At which pressure does the change in volume per atom of PbSb2O6 (P-31m) reach -2.964 %, within 0.200 %? Calculations with r2SCAN in VASP answer this. We can run at 1.5, 3, 4.5 and 6 GPa and at no other setting.

A first calculation at 1.5 GPa yields -1.542 %. With the first run at an extreme setting and its value too high, the search can only continue to one side. 3 GPa gives -2.941 %. That is within tolerance, so no further run is needed. The search took two runs.